The aim is to find the biaxial strain in the (11-20) plane at which HfTi2N3 (P-3m1) has an in-plane stress of -3.8 GPa, to within 0.8 GPa. I use MACE-MPA-0 in MACE. The settings I can compute are limited to -1.6, -0.8, +0.8 and +1.6 %.

The first run, at -1.6 %, gives -8.5 GPa. My current result is too low, and more stretching needs more tensile stress. I therefore chose +0.8 % and obtained 3.8 GPa.

Fitting a straight line to the last two runs, I expect the target near -0.68 %. The run at -0.8 %, the nearest option, gives -4.1 GPa. The value is close enough to -3.8 GPa, so I end the search after three runs.